**Which of the crystals that contain arsenic has the band gap we want**

The goal is to find, among 10 crystals that contain arsenic, one with a band gap of 1.21 eV to within 0.05 eV. We compute the band gap candidate by candidate, using PBE in GPAW 26.7.0. One thing to keep in mind is that the structures were relaxed beforehand with a different method, PBEsol.

What we have to start with is the mean atomic mass of each one:

```
candidate	mean atomic mass (u)
AlGa2In2As5 (P1)	77.07
Al5GaAs6 (P3m1)	54.51
Nb6AlAs (Pm-3)	82.42
In4AsP3 (Amm2)	78.39
AlInAsP (P3m1)	61.92
CoCuSbAs (P3m1)	79.79
Al4Ga4SbAs7 (Pm)	64.56
Rb2VAsP (Immm)	65.55
Ga4SbAs2P3 (Cm)	64.34
CaAgAs (P-62m)	74.29
```

Because earlier results for crystals that contain arsenic show a higher mean atomic mass mostly paired with a smaller band gap, the mean atomic mass guides which candidate to try.

The search opens with In4AsP3, with a band gap of 0.36 eV. Below the target. Next is AlInAsP, whose mean atomic mass is lower at 61.92 u, giving 1.26 eV. Here we have it: this crystal is the one we wanted.